We sought which of 12 crystals that contain silver has a maximum zone-centre phonon frequency without LO shift of 281.1 cm⁻¹, within 20.0 cm⁻¹, calculating the maximum zone-centre phonon frequency without LO shift one candidate at a time with r2SCAN in VASP 6.6.1.

The mean nearest-neighbour distance of each candidate is known from earlier calculations and is listed in the following table.

| candidate | structure | mean nearest-neighbour distance (Å) |
|---|---|---|
| CrAgO2 | R-3m | 2.0210 |
| CdAg | CsCl type | 2.8983 |
| AlAg | Pmmn | 2.7048 |
| CuAg2Sn | Heusler | 2.8318 |
| Ag3Au | Cu3Au type | 2.9052 |
| Ca3Ag3BiP2 | P-6 | 2.8273 |
| AgSn | CsCl type | 3.0614 |
| AgCl | rock salt | 2.7708 |
| Ag3SBr | R3 | 2.5827 |
| AgBiO2 | R-3m | 2.1408 |
| ZrAg | P4/nmm | 2.9082 |
| GaAg | CsCl type | 2.8276 |

In earlier results for crystals that contain silver, crystals with a larger mean nearest-neighbour distance mostly had a lower maximum zone-centre phonon frequency without LO shift, which guides the selection here.

1. Calculated first, AgSn has a maximum zone-centre phonon frequency without LO shift of 73.9 cm⁻¹.
2. Since the result falls short of the target, we moved to a smaller mean nearest-neighbour distance and calculated AlAg (2.7048 Å), obtaining 295.1 cm⁻¹.

This matches the target of 281.1 cm⁻¹ within the tolerance, so this crystal is the one in question.